Search over biaxial strain in the plane normal to [001] for the minimum direct gap of Ge (diamond)

The question was at which biaxial strain in the plane normal to [001] the minimum direct gap of Ge (diamond) reached 0.57 eV, within 0.01 eV. It was answered with r2SCAN calculations in the unnamed code. Runs were available for -3, -2.5, -2, -1.5, -1 and 0 %, and only for these.

The run at −2 % came first and yielded 0.51 eV.

The value was below the target. With one run only the direction was unknown, so −1.5 % was tried next, giving 0.47 eV.

Since the last change went in the wrong direction, the search turned to −2.5 %. The result was 0.54 eV.

From the last two runs, a linear estimate placed the target near −2.93 %. Since −3 % was the closest available setting, it was used, giving 0.57 eV.

This lay close enough to 0.57 eV, and the search was ended after four runs.